The search covers 8 crystals of two elements. The target is an effective hole mass of 1.82 mₑ with a tolerance of 0.07 mₑ, and each candidate is calculated singly with LDA in CP2K 2026.2. The crystal structures were relaxed beforehand with r2SCAN+D3(BJ).

The table below lists the band gap for each candidate. These values come from earlier calculations.

| candidate | structure | band gap (eV) |
|---|---|---|
| SiBr4 | P2_1/c | 3.81 |
| GaSe | P6_3/mmc | 0.70 |
| GaTe | C2/m | 0.86 |
| Bi2Te3 | R-3m | 0.35 |
| AsS | P2_1/c | 1.45 |
| Sb2O3 | Fd-3m | 3.13 |
| HgBr | I4/mmm | 1.70 |
| GaSe | P6_3mc | 0.68 |

Earlier work on crystals of two elements links the band gap to the effective hole mass. Where the band gap is larger, the effective hole mass is mostly larger as well. This guides the selection.

The first candidate is GaSe (P6_3mc). Its effective hole mass comes out as 0.20 mₑ. The result is below the target. Moving to a larger band gap leads to Sb2O3, whose band gap is 3.13 eV. The calculation gives 1.83 mₑ. It meets the target of 1.82 mₑ within the tolerance. The search ends after two runs.